For SiGe (Pnma), the thickness of a hydrogen-capped film with (100) faces is varied until the calculated band gap equals 0.502 eV within 0.010 eV. All runs use PBE in GPAW 26.7.0. Calculations are available only at the following settings: 9.8, 13.1, 16.3 and 19.6 Å.

A first calculation at 9.8 Å yields 0.640 eV. With the first run at the limit of the range giving too high a value, the remaining settings all lie on one side of it. Of these, 16.3 Å is taken next. The result is 0.433 eV. The results at 9.8 Å and 16.3 Å lie on either side of the target. A run at 13.1 Å, between them, gives 0.504 eV. The result is close enough to the target, and the search stops after three runs.